The objective was a maximum zone-centre phonon frequency without LO shift of 826 cm⁻¹ (tolerance 3 cm⁻¹) for TiO2 (P4_2/mnm), adjusted through the biaxial strain in the (001) plane. Runs were done in GPAW 26.7.0 with PBEsol. Runs were restricted to -1.5, -0.75, 0, +0.75 and +1.5 %.

The search started at 0 %, which gave 797 cm⁻¹.

Too low. A further run at -0.75 % was made to establish the direction and returned 811 cm⁻¹.

The last two runs, joined by a straight line, indicated about -1.55 %. At -1.5 %, the closest available, the result was 825 cm⁻¹.

The tolerance was met, and the search ended here.